# Finding a crystal with a chosen surface energy among films that contain magnesium

The aim is to find, among 12 films that contain magnesium, one whose surface energy comes to 0.49 J/m², within 0.04 J/m². I ran HSE06 in the unnamed code for one candidate at a time.

Each candidate's mean nearest-neighbour distance is known from earlier calculations and is given in the following table.

```
candidate	crystal structure	film	mean nearest-neighbour distance (Å)
Mg2SbN3(100)	Cmc2_1	10.3 Å	1.985
MgZn2N2(10-11)	P-3m1	5.1 Å	2.073
MgHgS2(010)	Cm	10.3 Å	2.436
MgTe(11-20)	NiAs type	12.5 Å	2.863
Mg2Cd3Te3Se2(010)	Cm	6.7 Å	2.636
SrMg2As2(10-11)	P-3m1	10.1 Å	2.741
Mg2V2O7(110)	C2/m	15.1 Å	1.755
MgNiO3(0001)	R-3	4.5 Å	1.852
Mg2Zn3TeSe4(11-20)	R3m	8.2 Å	2.473
MgZn2Hg2Te5(100)	I-4m2	4.5 Å	2.657
MgSiO3(110)	Cmcm	7.7 Å	1.755
Mg2C(111)	antifluorite	18.8 Å	2.343
```

I chose candidates using a trend from earlier results for films that contain magnesium. Within this group, a larger mean nearest-neighbour distance is mostly accompanied by a lower surface energy.

1. I started with MgNiO3(0001), whose surface energy came out as 1.05 J/m².
2. Too high. I picked Mg2C(111) next, with a larger mean nearest-neighbour distance of 2.343 Å, and obtained 0.95 J/m².
3. Since the result was too high, the next candidate needed a larger mean nearest-neighbour distance. I chose SrMg2As2(10-11), with 2.741 Å, and got 0.52 J/m².

The value is close enough to 0.49 J/m², so this crystal is the one I wanted, found after three runs.